# Finding the biaxial strain in the (11-20) plane at which SiGe (wurtzite) reaches a target volume per atom

To locate the biaxial strain in the (11-20) plane at which SiGe (wurtzite) attains a volume per atom of 21.646 Å³ within 0.080 Å³, we performed PBEsol calculations in VASP 6.6.1 at several settings. The setup permits computations at -2.4, -1.2, 0, +1.2 and +2.4 %, and no further settings are included in the series.

We begin at 0 %, where the calculation yields 21.206 Å³.

As the current result is too low and stretching a crystal usually gives it more volume, the search continues on the side this indicates, with +1.2 %. That run gives 21.610 Å³.

Since this falls inside the tolerance, the search ends, after two runs in total.